Which of these 15 crystals of four elements comes to an effective electron mass of 0.588 mₑ within 0.070 mₑ? Candidates are taken one at a time, with rev-vdW-DF2 calculations in Quantum ESPRESSO 7.5. The minimum direct gap of each candidate is known from earlier calculations:

```
candidate,structure,minimum direct gap (eV)
AlAsPN,P3m1,0.88
AlBCO,P3m1,1.74
GeSnPI,Pmn2_1,1.02
Al2GaBN4,P3m1,1.56
SiPbS2F2,Pmn2_1,2.17
AlB3PN3,Imm2,2.16
Hg3Bi2S2Cl8,C2/m,2.89
TaSn2SbO6,Amm2,1.35
Pb8Te3Se4S,Pm,0.32
Al2B2AsN3,P-6m2,0.65
Mg2Ga2Te2S3,P-3m1,1.73
LaNbPb2O6,Pmm2,1.99
AlBAsN,Amm2,2.20
SnPbI2Br2,Pm,1.74
SiSnSe2F2,Pmn2_1,1.49
```

Among crystals of four elements, a larger minimum direct gap has mostly gone with a larger effective electron mass in earlier results. The search uses this as a guide. The calculation for SnPbI2Br2, the first candidate, gives 0.409 mₑ. Since that is too low, LaNbPb2O6 is run next for its larger minimum direct gap (1.99 eV). It gives 0.406 mₑ. The result for LaNbPb2O6 moved away from the target, against the rule of thumb, so minimum direct gap is not all that counts. The search goes on. Since that is too low, AlB3PN3 is run next for its larger minimum direct gap (2.16 eV). It gives 0.547 mₑ. This crystal is the one sought, and the search ends.